For PbTiO3 (P4mm), the strain along [110] under uniaxial stress was sought at which the minimum direct gap equals 3.49 eV to within 0.03 eV, using VASP 6.6.1 with HSE06. The geometries were taken from an earlier relaxation with PBEsol. Calculations are available only at 0, +0.8, +1.6 and +2.4 %.

The first run, at 0 %, gave 3.55 eV.

The first run was made at the extreme end of the available settings, and its result was too high. Only settings on one side therefore remain, and +0.8 % was taken next. It gave 3.42 eV.

No setting meets the target. The target of 3.49 eV lies between the results for the neighbouring settings 0 % and +0.8 %, but neither is within the tolerance. The closest result, 3.55 eV, was obtained with 0 %. Linear interpolation between the two results reaches the target at about +0.37 %.